### Screening of crystals that contain tin for a given bulk modulus

Which of 11 crystals that contain tin has a bulk modulus of 50.9 GPa, within 5.0 GPa? Candidates are run in turn with MACE-MPA-0 in MACE.

For each candidate, the formation energy from earlier calculations is as follows.

<table>
<tr><th>candidate</th><th>formation energy (eV/atom)</th></tr>
<tr><td>InAu6Sn (P-6m2)</td><td>-0.0870</td></tr>
<tr><td>Cu2GeSnO6 (R3)</td><td>-1.2366</td></tr>
<tr><td>CaTi2SnO6 (Fm-3m)</td><td>-2.7915</td></tr>
<tr><td>SiGeSn2O8 (Cmmm)</td><td>-1.9690</td></tr>
<tr><td>FeSn2 (P4/mmm)</td><td>0.1125</td></tr>
<tr><td>InCuSn2 (P4/mmm)</td><td>0.2024</td></tr>
<tr><td>Ni6SiGeSn (P-6)</td><td>-0.3064</td></tr>
<tr><td>CsSnPbBr5 (Fmmm)</td><td>-1.2796</td></tr>
<tr><td>Y4Al2Si4SnPb (P-1)</td><td>-0.4956</td></tr>
<tr><td>Si5Ge4Sn3 (P31m)</td><td>0.1003</td></tr>
<tr><td>CuPd2Sn (Pmm2)</td><td>-0.3522</td></tr>
</table>

In earlier results for crystals that contain tin, formation energies and bulk moduli mostly moved in opposite directions: a higher formation energy, a lower bulk modulus. This trend guides the selection here. First candidate: InAu6Sn. Calculated bulk modulus: 94.6 GPa. This is too high, so a crystal with a higher formation energy is next: InCuSn2, with 0.2024 eV/atom. It gives 54.1 GPa. This is the crystal that was looked for, and the search ends.